## Band gap among crystals of space group Cm that contain arsenic

The question addressed here is which of 13 crystals of space group Cm that contain arsenic has a band gap of 1.505 eV, within 0.060 eV. The band gap is calculated for one candidate at a time with PBE0 in VASP 6.6.1. The calculations rest on crystal structures obtained beforehand by relaxation with PBEsol. The following table lists the candidates together with their mean atomic mass, which is already known.

```
candidate    mean atomic mass (u)
TaNb3Bi2As2                   128
AlGaIn3As5                     82
In7SbAs2P4                     86
AlIn2AsP2                      66
In6SbAsP4                      84
Al5AsP4                        33
In6SbAs4P                      95
In7As3P4                       82
AlGa4InAs6                     73
Al3AsP2                        36
Al7SbAs2P4                     42
Ga5Sb2As3                      82
Al2Ga3As3P2                    55
```

Prior results for crystals of space group Cm that contain arsenic suggest that the band gap is mostly smaller where the mean atomic mass is higher, and the search makes use of this relation.

1. The first candidate is AlGa4InAs6, and its band gap comes out at 2.038 eV.
2. As the result is too high, In6SbAs4P is chosen next, its mean atomic mass of 95 u being higher. It produces 1.169 eV.
3. A linear estimate based on the last two calculations gives a mean atomic mass of approximately 86 u. The search continues with In7SbAs2P4, whose mean atomic mass of 86 u is the nearest available, and obtains 1.282 eV.
4. Since the value falls short of the target, the search turns to a crystal with a lower mean atomic mass, namely AlGaIn3As5 (82 u). The result is 1.556 eV.

With this value the search is complete, as this crystal meets the requirement.